Using LAMMPS with EAM, we locate the biaxial strain in the (0001) plane at which Cu6Pt (R-3m) reaches a volume per atom of 11.682 Å³ to within 0.020 Å³. The available settings are limited to -3, -2, -1 and 0 %.

Our starting point is -2 %, with a result of 11.823 Å³.

We know that stretching a crystal usually gives it more volume. As the present value is too high, the search continues with -3 % and obtains 11.668 Å³.

This satisfies the tolerance, and the search concludes.

Between the runs, exactly 11.682 Å³ corresponds to roughly -2.91 %.